In this exercise, the minimum direct gap of 11 crystals that contain silicon is calculated one at a time with PBEsol in GPAW 26.7.0 until one comes within 0.20 eV of 1.39 eV. From earlier calculations, the mean nearest-neighbour distance is already known for each candidate:

```
candidate     structure  mean nearest-neighbour distance (Å)
Si5Ge6Sn          P-4m2                                2.431
SiGe5             I-4m2                                2.436
LaAlSi2O7            C2                                1.724
SiC            wurtzite                                1.887
HfSiGeN4             Pm                                1.828
SiGeSn2Se4S4         C2                                2.273
SnSiO4            F-43m                                1.670
Si3Bi4O12         I-43d                                1.762
Ba6SiGeO10        I-42m                                2.145
Si5PbC6              Cm                                1.904
SiCO4                Cc                                1.417
```

To pick the next candidate, we use a trend seen in earlier results for crystals that contain silicon: a larger mean nearest-neighbour distance mostly comes with a smaller minimum direct gap.

1. First, SiCO4 is calculated, giving 6.78 eV.
2. The result is too high, so the search moves to a larger mean nearest-neighbour distance. For SiGeSn2Se4S4, with 2.273 Å, the value is 1.66 eV.
3. From a linear estimate based on the last two results, the target lies near a mean nearest-neighbour distance of 2.318 Å. We take Si5Ge6Sn (2.431 Å) and get 0.22 eV.

After three runs, the search stops without a match. The results so far and the rule behind the search say that the wanted crystal should have a mean nearest-neighbour distance between 2.273 Å and 2.431 Å. None of the untried candidates falls in that range. The closest result was that of SiGeSn2Se4S4, with 1.66 eV.